Among 15 crystals that contain nitrogen, the search looks for one with a minimum direct gap of 2.866 eV, within 0.090 eV. Each candidate is calculated separately with r2SCAN+rVV10 in VASP 6.6.1. These calculations start from structures relaxed with another method, PBE.

The table below gives the known mean atomic mass for every candidate.

| candidate | structure | mean atomic mass (u) |
|---|---|---|
| Sc2In3N5 | R-3m | 50 |
| YSc6GaN8 | C2/m | 34 |
| GaAl3N4 | Pmm2 | 26 |
| AlGaInN3 | Cm | 42 |
| YGaInN3 | Imm2 | 53 |
| YSc2N3 | C2/m | 37 |
| ScGaN2 | R-3m | 36 |
| Mg4SiGe2SnN8 | P1 | 31 |
| Y6ScInN8 | R-3m | 50 |
| ZrRuN2 | R-3m | 55 |
| Y2Sc2InN5 | I4/mmm | 45 |
| YAlGaN3 | Imm2 | 38 |
| ScN | rock salt | 29 |
| Si3N4 | P6_3/m | 20 |
| MgZrN2 | R-3m | 36 |

In crystals that contain nitrogen, the minimum direct gap is mostly smaller when the mean atomic mass is higher, as earlier results show. The search uses this trend to pick candidates.

The search starts with YSc2N3, which gives 0.870 eV. To raise the result, the search moves to a lower mean atomic mass, choosing Si3N4 (20 u). Its result is 5.076 eV. Drawing a straight line through the last two results places the target near a mean atomic mass of 29 u. Next is ScN (29 u), which gives 1.296 eV. From the last two results, a linear estimate puts the target at about 25 u in mean atomic mass. Among those left, GaAl3N4 is nearest at 26 u, and its result is 2.847 eV. That is within the tolerance, which ends the search with this crystal.